I searched 12 crystals of space group Pmm2 that contain sulfur for a Young's modulus of 45.5 GPa, allowing 3.0 GPa either way, calculating one candidate at a time with PET-OMat-S in UPET 0.3.1.

For reference, this table shows the mean nearest-neighbour distance of each candidate from earlier calculations.

```
candidate,mean nearest-neighbour distance (Å)
Rb2Li2SeS,2.84
Cd4TeSe2S,2.66
ZrHfSiGeS2,2.64
BaTiH2S2,2.20
Cd4TeS3,2.61
LiScTeS,2.52
MgPbSeS,2.66
Zn3HgSe2S2,2.43
Sr2InSbS6,2.57
Cd2Hg2Te2SeS,2.70
Zn3HgTe3S,2.55
NiPdS2,2.23
```

Among crystals of space group Pmm2 that contain sulfur, the earlier calculations mostly pair a larger mean nearest-neighbour distance with a lower Young's modulus. I applied this rule only to crystals of space group Pmm2 that contain sulfur when choosing the next candidate. The search began with NiPdS2, which gave a Young's modulus of 55.2 GPa. The value lies above the target, so I went on to Zn3HgSe2S2, whose mean nearest-neighbour distance is larger (2.43 Å). It gave 65.8 GPa. Here Zn3HgSe2S2 went the wrong way, contrary to the rule of thumb. Clearly more than the mean nearest-neighbour distance matters, and I went on from there. Since the result was too high, the next candidate needed a larger mean nearest-neighbour distance. I chose Zn3HgTe3S, with 2.55 Å, and got 52.0 GPa. From a linear estimate through the last two results, the target lies near a mean nearest-neighbour distance of 2.61 Å. The closest remaining candidate is Cd4TeS3, at 2.61 Å. It gave 43.5 GPa. Since this result is within the tolerance, I stopped here. This is the crystal the search was for.